### Density of SiO2 (P6_3/mmc) as a function of share of Si replaced by Ti

The aim is to find the share of Si replaced by Ti at which the density of SiO2 (P6_3/mmc) reaches 1.906 g/cm³, within 0.007 g/cm³. This is determined with HSE06 calculations in VASP. Runs are available at 0, 25, 50, 75 and 100 % and at no intermediate or further settings.

The first run, at 25 %, gives 1.947 g/cm³. Because the value is too high and one point does not give the direction, the next run is at 50 %. The result is 1.907 g/cm³. The target is reached at 50 %, where the value is 1.907 g/cm³.